Which of 11 crystals that contain copper has a formation energy of -0.5251 eV/atom, within 0.0700 eV/atom? The formation energy is calculated with optPBE-vdW in VASP, one candidate at a time. The following table gives the known mean atomic mass of every candidate.

| candidate | structure | mean atomic mass (u) |
|---|---|---|
| In2Cu2Te3S | C2 | 96.4 |
| SrCuO2 | P4/mmm | 45.8 |
| BaGa3Cu | I4mm | 82.0 |
| CuAgHgSiSe4 | I-4 | 89.5 |
| InCuTeS | Cc | 84.5 |
| ZnCuAgSiSe4 | I-4 | 72.6 |
| TiNbCu | P4/nmm | 68.1 |
| Sc2InCu3O6 | C2/m | 40.9 |
| CrCu2S4 | P-42m | 43.9 |
| ZnCu2GeTe4 | I-4 | 96.9 |
| In4Cu4Se5S3 | Imm2 | 75.3 |

To choose among the candidates, we use what earlier results for crystals that contain copper show: a higher mean atomic mass mostly comes with a higher formation energy.

For CuAgHgSiSe4, the first candidate, the calculated formation energy is -0.2362 eV/atom.

Since the result lies above the target, we turn to a crystal with a lower mean atomic mass. This is InCuTeS, at 84.5 u, and it gives -0.4046 eV/atom.

The last two points, on a straight line, reach the target at a mean atomic mass near 80.9 u. The nearest candidate still untried is BaGa3Cu (82.0 u), which gives -0.3952 eV/atom.

The rule of thumb fails for BaGa3Cu, whose result lies further from the target. Something besides the mean atomic mass plays a part, and the search continues. Since the result lies above the target, we turn to a crystal with a lower mean atomic mass. This is In4Cu4Se5S3, at 75.3 u, and it gives -0.4851 eV/atom.

The search ends with this crystal, after four runs.